Which of 11 films with (110) faces attains an ionisation energy of 8.1 eV, within a tolerance of 0.1 eV? Candidates are calculated in turn, at the PBEsol level in Quantum ESPRESSO. Previous calculations provide the band gap for all of the candidates. These values are given below.

```
candidate,crystal structure,film,band gap (eV)
BP(110),zinc blende,12.8 Å,0.31
Cs2SnCl6(110),Fm-3m,7.3 Å,2.91
GaPO4(110),C222_1,9.9 Å,3.94
SiC(110),zinc blende,"7.7 Å, H-capped",1.94
AlP(110),zinc blende,5.8 Å,0.33
Mg4ZnO5(110),I4/m,9.4 Å,2.44
Zn2GeO4(110),I-42d,12.6 Å,2.01
LiAgTe(110),half-Heusler,11.5 Å,1.09
TaNO(110),P2_1/c,10.5 Å,1.73
Si3Sn(110),C2/m,"11.6 Å, H-capped",1.06
MgF2(110),–,"10 Å, F at the surface",5.89
```

Which candidate to try is decided with reference to films with (110) faces, for which earlier work shows that a larger band gap is mostly accompanied by a higher ionisation energy.

1. We begin with Si3Sn(110), which gives 4.8 eV.
2. To raise the result, a candidate with a larger band gap is needed, and GaPO4(110) (3.94 eV) is calculated next, giving 8.1 eV.

The target of 8.1 eV is reached by GaPO4(110), at 8.1 eV, after two runs in all.